Searching among crystals of space group P2 for a chosen lattice parameter c

This study searches among 10 crystals of space group P2 for one with a lattice parameter c of 6.2156 Å, to within 0.0600 Å, calculating candidates one by one with rev-vdW-DF2 in CP2K 2026.2.

The following table lists the candidates together with their known mean atomic mass.

```
candidate    mean atomic mass (u)
ZrHfCl8                      55.3
NbVMoSi6                     45.4
HfTiTa2Si8                   67.7
ZrMo2SnS8                    54.9
NbVWSi6                      55.1
TaNbVSi6                     54.8
TiNbVSi6                     40.0
GeSn3O8                      46.4
ZrPt2SnS8                    71.4
HfTa2Si2Ge4                  98.6
```

Earlier results for crystals of space group P2 show that those with a higher mean atomic mass mostly have a larger lattice parameter c. This trend guides the choice of the next candidate.

The search starts with TiNbVSi6. Its calculated lattice parameter c is 4.7185 Å. The result lies below the target, so the next choice is ZrPt2SnS8, with a higher mean atomic mass of 71.4 u. This gives 6.1925 Å. Its result matches the target of 6.2156 Å within the tolerance, so the search stops after two runs with this crystal.